Which of 10 crystals that contain oxygen has a minimum direct gap of 4.13 eV, within 0.10 eV? Candidates are calculated one after another with G0W0@PBE in VASP. Relaxed structures served as input, obtained beforehand with HSE06.

For every candidate the mean atomic mass is already available:

```
candidate          mean atomic mass (u)
LaAlCu2O4 (C2/m)                  44.62
CuScO2 (R-3m)                     35.12
BaCaTi2O6 (Pmm2)                  36.91
LaAlAg2O4 (C2/m)                  55.70
LiScO2 (R-3m)                     20.97
Na2CO3 (P6_3/mmc)                 17.66
Cd4SiGeO8 (P2/m)                  48.45
BaSrTi2O6 (Pmm2)                  41.67
Li2LaAlO4 (C2/m)                  30.47
Ba2TiSnO6 (Fm-3m)                 53.72
```

Within crystals that contain oxygen, earlier results link a higher mean atomic mass to a smaller minimum direct gap in most cases, which guides the choice of candidates.

The search opens with LaAlAg2O4, whose minimum direct gap comes out as 2.72 eV. Since the result falls short of the target, BaSrTi2O6 follows, its mean atomic mass being lower at 41.67 u. The result is 4.08 eV. With this result, the crystal sought has been found, and the search stops after two runs.